The aim is to find the strain along [1-100] under uniaxial stress that brings the mean nearest-neighbour distance of MgHgSe2 (P3m1) to 2.5983 Å with a tolerance of 0.0005 Å. Calculations are carried out at the PBEsol level in VASP 6.6.1. The search is restricted to the discrete settings -2.25, -1.5, -0.75 and 0 %.

A first run is performed at 0 % and gives 2.6014 Å. The result to date is too high. It is established that stretching a crystal usually moves its atoms apart, so the search continues with -1.5 %, for which a value of 2.5950 Å is obtained. A straight line through the last two runs reaches the target at approximately -0.73 %. The nearest available setting, -0.75 %, gives 2.5981 Å. This value meets the target within the tolerance, and no further calculations are required.